Finding the biaxial strain in the plane normal to [001] at which Ag (fcc) reaches a target volume per atom

At which biaxial strain in the plane normal to [001] does the volume per atom of Ag (fcc) reach 17.96 Å³, within 0.01 Å³? Calculations with PBE in the unnamed plane-wave code are used to find it. Only the settings -0.84, 0, +1.25 and +2.01 % are available for runs.

The first run, at 0 %, gives 17.85 Å³. The result so far is too low, and stretching a crystal usually gives it more volume. This points to +2.01 %. Result: 18.01 Å³. The last two results, joined by a straight line, reach the target at about +1.38 %. At +1.25 %, the nearest available setting, the result is 17.95 Å³. This matches the target within tolerance. Three runs in total.

The following table gives all runs in the order in which they were carried out.

\begin{tabular}{lr}
\hline
strain (\%) & volume per atom (Å³) \\
\hline
0 & 17.85 \\
2.01 & 18.01 \\
1.25 & 17.95 \\
\hline
\end{tabular}